The pressure is sought at which Zr2SN2 (P-3m1) has a density of 5.931 g/cm³ (tolerance 0.010 g/cm³). Runs are done with PET-OMAD-S in UPET 0.3.1. No settings other than 0, 2, 4 and 8 GPa can be run.

The first run, at 0 GPa, gives 5.671 g/cm³. The result so far is too low, and pressure raises the density. On that basis the search continues with 2 GPa, which returns 5.740 g/cm³. A straight line through the last two runs reaches the target at about 7.5 GPa. The nearest available setting, 8 GPa, gives 5.933 g/cm³. The search ends here, since the result is close enough to the target. Total: three runs.